Calculations with PBE in CP2K were run one candidate at a time to find which of 8 crystals of the Cu3Au type had a degree of spin polarisation near the Fermi level of 72.1 %, within 2.0 %. The crystal structures had been relaxed beforehand with PBEsol. For all candidates, the mean atomic mass was available in advance, as listed in the following table.

| candidate | mean atomic mass (u) |
|---|---|
| Co3W | 90.2 |
| Fe3Ni | 56.6 |
| TiCo3 | 56.2 |
| GaFe3 | 59.3 |
| FeCo3 | 58.2 |
| Co3Mo | 68.2 |
| AlNi3 | 50.8 |
| Fe3Ge | 60.0 |

We used a trend seen in earlier results for crystals of the Cu3Au type: a higher mean atomic mass mostly went with a lower degree of spin polarisation near the Fermi level. The first candidate was FeCo3, whose degree of spin polarisation near the Fermi level came out at 65.2 %. With the result too low, we chose TiCo3, whose mean atomic mass of 56.2 u was lower. Its calculation gave 71.4 %. With 71.4 %, TiCo3 met the target, and the search ended after two runs.